## The volume per atom of Si (I-43m) as a function of pressure

At what pressure would the volume per atom of Si (I-43m) reach 22.23 Å³, within 0.02 Å³? Calculations with SCC-DFTB in DFTB+ 25.1 were used to find out. Only a fixed set of settings was available for the simulations: 0, 0.5, 1, 1.5 and 2 GPa.

The initial run was made at 1 GPa and gave 22.11 Å³.
With the current value too low, the search drew on a basic fact: pressure lowers the volume per atom. Following it, the next run was made at 0 GPa and gave 22.35 Å³.
According to a linear estimate from the last two points, the target lay at about 0.50 GPa. The run at 0.5 GPa, the nearest setting, gave 22.23 Å³.
That was close enough to 22.23 Å³, and the search ended after three runs.

The table below lists every run described above, in the order in which it was made.

| pressure (GPa) | volume per atom (Å³) |
|---|---|
| 1 | 22.11 |
| 0 | 22.35 |
| 0.5 | 22.23 |